**Finding the strain along [0001] under uniaxial stress that gives TiSi2C3 (P3m1) the wanted band gap**

This memo describes a search for the strain along [0001] under uniaxial stress at which TiSi2C3 (P3m1) has a band gap of 0.762 eV, within 0.010 eV. Each run is a calculation with PBE in VASP. Runs are possible at 0, +1, +2 and +3 % and at no other setting.

Starting at +1 %, the calculation gives 0.852 eV. The value is above the target. With only one run it is not yet clear which direction lowers it, so the next run is at +2 %, which gives 0.759 eV.

The value falls within the tolerance of the target, which completes the search in two runs. If one interpolates between the runs, the 0.762 eV mark would be hit at roughly +1.97 %.